Calculations with PBE in VASP were made, one candidate at a time, to find which of 11 crystals that contain magnesium reached a formation energy of −1.5100 eV/atom, within 0.0800 eV/atom.

For each candidate, the mean nearest-neighbour distance from earlier calculations is collected in the table below.

```
candidate       structure  mean nearest-neighbour distance (Å)
MgHgS2             P4/mmm                                 2.71
MgCuO2               R-3m                                 2.12
Mg2Hg2Te3Se            Cm                                 2.76
Mg2Sn3O8           P6_3mc                                 2.07
Mg2ZnCuO4            P4mm                                 2.12
Ca2Mg2CdCuS6         P31m                                 2.48
MgCdHg2Te3S            Pm                                 2.70
MgCd2         cubic Laves                                 3.06
Mg2AsBr              R-3m                                 2.76
MgZnO2              P-4m2                                 1.99
LaMg2                Cmcm                                 3.34
```

For crystals that contain magnesium, a larger mean nearest-neighbour distance had mostly coincided with a higher formation energy in earlier results, so candidates were selected with this in mind.

The first candidate was MgCd2, whose formation energy came out as 0.0009 eV/atom. The result was too high. A candidate with a smaller mean nearest-neighbour distance was therefore chosen, MgCuO2 at 2.12 Å, and it gave −1.4942 eV/atom. This crystal therefore matched the target of −1.5100 eV/atom, and the search was complete after two runs.